## In search of the right pressure: the band gap of Ba2Sn3PbO9 (P4/mmm)

Calculations with r2SCAN, performed in GPAW 26.7.0, are used to locate the pressure at which Ba2Sn3PbO9 (P4/mmm) has a band gap of 2.524 eV, within 0.040 eV. Within this study, a crystal can be computed at 0, 2.5, 5, 7.5 and 10 GPa only.

The search begins at 2.5 GPa, where the result is 1.990 eV. This is too low, and a single run does not show which way to go, so a second run is made at 0 GPa. It gives 1.793 eV. Drawing a straight line through the last two points places the target near 9.3 GPa. The run is made at 10 GPa, the nearest possible setting, and returns 2.526 eV. The result falls within the tolerance, which concludes the search.